We want to find the shear strain between [001] and [100] at which the maximum zone-centre phonon frequency without LO shift of TiTaC2 (Pmmn) comes to 659.5 cm⁻¹, to within 3.0 cm⁻¹, and use PET-MAD-S 1.6 calculations in UPET for this purpose. The calculations can only be run at the following settings: 0, +1.5, +3 and +4.5 %.

The first run, at +1.5 %, gives 639.9 cm⁻¹. Too low, then. To learn which way to go, a second run is made at +3 %, and it gives 658.6 cm⁻¹. With this value inside the tolerance, the search is complete after two runs.